Tuning the maximum atomic spin moment of Mn2Sn (P6_3/mmc) by biaxial strain in the (0001) plane

For Mn2Sn (P6_3/mmc) I look for the biaxial strain in the (0001) plane that brings the maximum atomic spin moment to 2.95 μB within 0.02 μB. The runs are PBEsol calculations done in GPAW. Only the settings -2, -1, 0, +1 and +2 % are open to calculation.

Beginning with +1 %, I get 2.90 μB. This lies too low, but from one point I cannot tell which way the setting should move. A second run at 0 % gives 2.76 μB.

Since the last step led away from the target, the next run is at +2 %, on the other side. It gives 2.96 μB. This is within the tolerance, so I stop here.